The task is to find which of 10 crystals of space group R-3m comes to a shear modulus of 41.78 GPa, allowing 5.00 GPa. The candidates are calculated with PET-OMat-S+D3(BJ) in UPET, one at a time.

Earlier calculations give the mean nearest-neighbour distance for every candidate, as shown in the following table.

```json
[
  {"candidate": "Y2In3N5", "mean nearest-neighbour distance (Å)": 2.3716},
  {"candidate": "Li2HCl", "mean nearest-neighbour distance (Å)": 2.2611},
  {"candidate": "Bi2S3", "mean nearest-neighbour distance (Å)": 2.7769},
  {"candidate": "Ti3Si3N8", "mean nearest-neighbour distance (Å)": 1.9054},
  {"candidate": "BP", "mean nearest-neighbour distance (Å)": 1.8520},
  {"candidate": "ZrGe5N8", "mean nearest-neighbour distance (Å)": 1.9489},
  {"candidate": "Sc2AlInN4", "mean nearest-neighbour distance (Å)": 2.1905},
  {"candidate": "LuTaO4", "mean nearest-neighbour distance (Å)": 2.0985},
  {"candidate": "Zr3Si3N8", "mean nearest-neighbour distance (Å)": 1.9751},
  {"candidate": "Hf3Si3N8", "mean nearest-neighbour distance (Å)": 1.9697}
]
```

For crystals of space group R-3m, previous calculations suggest that a larger mean nearest-neighbour distance usually goes together with a smaller value of the shear modulus. The search made use of this trend.

For the first candidate, LuTaO4, the calculated shear modulus is 117.70 GPa.

This is too high, so the next candidate has a larger mean nearest-neighbour distance: Y2In3N5, with 2.3716 Å. It gives 88.93 GPa.

Since the result is above the target, a crystal with a larger mean nearest-neighbour distance is chosen next. This is Bi2S3, whose mean nearest-neighbour distance is 2.7769 Å, and it gives 19.10 GPa.

Taking the results so far together with the rule that guided the search, the crystal we were looking for should have a mean nearest-neighbour distance between 2.3716 Å and 2.7769 Å. None of the remaining candidates falls in that range, so the search ends here without a match. The closest result was that of Bi2S3, at 19.10 GPa.